We search 13 crystals of space group P-6m2 that contain hafnium for one with a Young's modulus of 96.12 GPa, within 9.00 GPa. One candidate at a time is calculated with MACE-MPA-0 in MACE.

From earlier calculations, the volume per atom of every candidate is already known:

| candidate | volume per atom (Å³) |
|---|---|
| HfVNi6 | 12.071 |
| HfTa2NbN4 | 10.957 |
| Zr2HfTaN4 | 11.626 |
| HfTi5N6 | 9.841 |
| HfVAlC | 14.255 |
| HfTiCN | 11.147 |
| Zr2HfNbN4 | 11.642 |
| HfNbAlC | 15.766 |
| LuY3Zr4Hf8 | 24.531 |
| ZrHf7N8 | 11.742 |
| HfNb5N6 | 10.959 |
| HfTaNi6 | 12.618 |
| HfNbNi6 | 12.671 |

To decide which candidate to try, we use what is known about crystals of space group P-6m2 that contain hafnium. Earlier results show that those with a larger volume per atom mostly have a lower Young's modulus.

Candidate 1 is Zr2HfNbN4, with a calculated Young's modulus of 405.65 GPa. The value exceeds the target, so a crystal with a larger volume per atom comes next. For HfNbAlC, with 15.766 Å³, the result is 223.53 GPa. Too high. Following the rule of thumb, we pick LuY3Zr4Hf8, with a larger volume per atom of 24.531 Å³. The result is 99.70 GPa. The value is within the tolerance. This crystal is therefore the one sought, and the search ends after three runs.